### Target surface energy for VO2 (rutile): scan of thickness of a film with (100) faces

At which thickness of a film with (100) faces does the surface energy of VO2 (rutile) reach 0.586 J/m² within 0.002 J/m²? Determined by calculations with PBE in SIESTA. Runs are possible only at 4.6, 6.9, 9.2 and 11.5 Å.

At 6.9 Å the value is 0.665 J/m². The value is too high, and the direction is not yet known. A second run at 4.6 Å gives 0.713 J/m². Wrong way. Run at 11.5 Å on the opposite side gives 0.581 J/m². Since the target falls between the runs at 6.9 Å and 11.5 Å, 9.2 Å is next. It gives 0.586 J/m². That matches 0.586 J/m² within tolerance, and the search stops here, after four runs.